Sought is the pressure at which NiSi2 (fluorite) has a volume per atom of 13.04 Å³ (within 0.06 Å³). Calculations with PBE in CP2K 2026.2 are used for this. No settings other than 0, 4, 8, 12 and 16 GPa are accessible for the runs.

The first run is made at 0 GPa, and 13.43 Å³ is obtained. It is known that pressure lowers the volume per atom. With the current value too high, the search was therefore moved to 8 GPa, which gave 12.77 Å³.

The last two runs are joined by a straight line, which meets the target at about 4.7 GPa. The nearest setting, 4 GPa, gives 13.07 Å³. The target of 13.04 Å³ is reached within the tolerance. No further settings were tried.